The question for V (bcc) is at which share of V replaced by Cr its volume per atom reaches 12.393 Å³, within 0.070 Å³. We are answering it with PBEsol calculations in Quantum ESPRESSO. The available settings are 0, 25, 50 and 75 %, and nothing in between can be run.

First up is the run at 50 %, which gives 11.915 Å³. That is too low, and one run doesn't tell us which way to go, so we tried 75 % next. It gives 11.496 Å³. A straight line through the last two runs reaches the target at about 21 %. The nearest setting we can use is 25 %, which gives 12.395 Å³. This is close enough to the target of 12.393 Å³, and we stop after three runs.